### Finding the biaxial strain in the (001) plane that gives Cu6Sn5 (C2/c) a target volume per atom

The task is to find the biaxial strain in the (001) plane at which Cu6Sn5 (C2/c) has a volume per atom of 18.85 Å³, within 0.05 Å³. Calculations with MACE-MPA-0 in MACE provide the answer. You can run the calculation only at -3, -1.5, 0, +1.5 and +3 %.

Run one uses -1.5 % and returns 18.03 Å³. The current value is too low. From physics we know that stretching a crystal usually gives it more volume, so +1.5 % is the sensible next choice. It yields 18.57 Å³. A straight line through the two latest points meets the target at roughly +3.1 %. At +3 %, the nearest setting, the result is 18.86 Å³. That meets the target within the tolerance. The search ends here, after three runs.